Picking a crystal by mean nearest-neighbour distance from among crystals that contain silicon

The question here is which of 12 crystals that contain silicon has a mean nearest-neighbour distance of 2.650 Å, within 0.030 Å. We calculate the mean nearest-neighbour distance one candidate at a time with GFN1-xTB in tblite. The mean atomic mass is known for each crystal on the list:

\begin{tabular}{lrr}
\hline
candidate & structure & mean atomic mass (u) \\
\hline
Si5C7 & Cm & 19 \\
SiGe2Sn & Pmm2 & 73 \\
Ti3SiS8 & C2/m & 36 \\
Si4GeSn5 & R3m & 78 \\
TiSi5C6 & P3m1 & 22 \\
SiGeSn2 & P2/c & 85 \\
CdW6SiSe6 & P-6 & 123 \\
Co3PdSi4 & Pm & 49 \\
Si2CN4 & P2\_1/m & 18 \\
NbSi4Ge2C3 & P3m1 & 39 \\
Si11Sn & Pmm2 & 36 \\
SiGe2 & C2/m & 58 \\
\hline
\end{tabular}

Among crystals that contain silicon, earlier results show that a higher mean atomic mass mostly comes with a larger mean nearest-neighbour distance. This guides which candidate we try next. Starting with SiGeSn2, the mean nearest-neighbour distance is 2.551 Å. This is below the target. The next crystal is CdW6SiSe6, whose mean atomic mass of 123 u is higher. It gives 2.641 Å. So this crystal is the one we wanted, and we are done.